# Finding the biaxial strain in the (0001) plane that gives SrZnCdAs2 (P3m1) a target maximum zone-centre phonon frequency without LO shift

The question here is at which biaxial strain in the (0001) plane the maximum zone-centre phonon frequency without LO shift of SrZnCdAs2 (P3m1) reaches 183 cm⁻¹, within 1 cm⁻¹. We answer it with r2SCAN+D4 calculations in the unnamed plane-wave code. Only the following settings are available for runs: 0, +1, +2 and +3 %.

To begin, we calculate at 0 %. The result is 192 cm⁻¹. With the first run at the end of the range already too high, every remaining candidate lies on one side. The workflow picks +1 % and obtains 186 cm⁻¹. Still short of the target after a step in the right direction. At +2 %, further along, the value is 182 cm⁻¹. The result falls within the tolerance, which completes the search.